My aim was a crystal with a mean nearest-neighbour distance of 2.346 Å, within 0.010 Å, chosen from 13 crystals that contain platinum. I calculated each candidate's mean nearest-neighbour distance in turn with PBEsol in VASP.

For every candidate, the mean atomic mass is already known:

| candidate | structure | mean atomic mass (u) |
|---|---|---|
| Pt4SiSn3 | Pm | 146 |
| Hf3Pt | Pm-3n | 183 |
| Ni2PtIrSi2Ge2 | Pm | 88 |
| CoNiPt | P4/nmm | 104 |
| TiPtSn2Se8 | C2/m | 93 |
| CoPt | Pmma | 127 |
| Zn3Pt3As2 | Pmm2 | 116 |
| CoCuPt2 | I-4m2 | 128 |
| FeNiPt2 | P3m1 | 126 |
| Nb3AlPtW3 | R3 | 132 |
| PtSn | NiAs type | 157 |
| CaAg2Pt3 | Cmmm | 140 |
| Mn3Ni2Pt | Cmmm | 80 |

In earlier results for crystals that contain platinum, a higher mean atomic mass is mostly paired with a larger mean nearest-neighbour distance. I used that pattern to decide which candidate to try.

First up is CoCuPt2, with a mean nearest-neighbour distance of 2.618 Å.

That is too high, so next comes a crystal with a lower mean atomic mass: Ni2PtIrSi2Ge2, with 88 u. It gives 2.345 Å.

That value is what I was looking for, so the search ends with this crystal.